Finding the share of Cd replaced by Mg that gives CdTe (wurtzite) a target density

You vary the share of Cd replaced by Mg for CdTe (wurtzite) until its density comes to 4.17 g/cm³ within 0.09 g/cm³. The calculations run in GPAW 26.7.0 with PBE. You can run the calculation only at 0, 25, 50, 75 and 100 %.

You start at 0 % and obtain 5.54 g/cm³. The first value is too high, and the setting behind it already lies at the edge of the range. The remaining candidates all lie on one side, and 50 % comes next. It yields 4.63 g/cm³. A straight line through the last two runs reaches the target at about 75 %. The nearest available setting is 75 %, which gives 4.15 g/cm³. The value is within the tolerance, and the search ends after three runs.